## The mean nearest-neighbour distance of Al2NiCu (P4/mmm) as a function of biaxial strain in the (001) plane: work so far

Using PBEsol in Quantum ESPRESSO 7.5, we search for the biaxial strain in the (001) plane that brings the mean nearest-neighbour distance of Al2NiCu (P4/mmm) to 2.505 Å, accepting any result within 0.001 Å. The setup allows runs at 0, +1.2, +2.4 and +3.6 % only, and nothing in between.

Our first calculation was done at 0 %. It gives 2.497 Å. Our current value was too low. Physics helps here: stretching a crystal usually moves its atoms apart. That fixes the side of the next setting, +2.4 %, and the run there gave 2.512 Å. Taking a straight line through the last two runs, we expect the target near +1.3 %. The run at +1.2 %, the nearest setting available, gives 2.505 Å. This lies close enough to the target value of 2.505 Å, so no further runs are needed.